At which share of O replaced by S does the volume per atom of ZrHfN2O (Cm) come to 12.41 Å³, within 0.10 Å³? Calculations with PBEsol, run in VASP 6.6.1, are used to find out. The settings open to calculation are limited to 0, 33.3, 66.7 and 100 %.

The search begins at 0 %, which gives 11.79 Å³. A value below the target from the first run, taken at an end of the range, leaves only one direction open. Next in that direction is 66.7 %, with a result of 13.18 Å³. A linear estimate from the last two runs puts the target at roughly 30 %. The closest setting available is 33.3 %, and it gives 12.46 Å³. This lies within the tolerance, so the search ends here.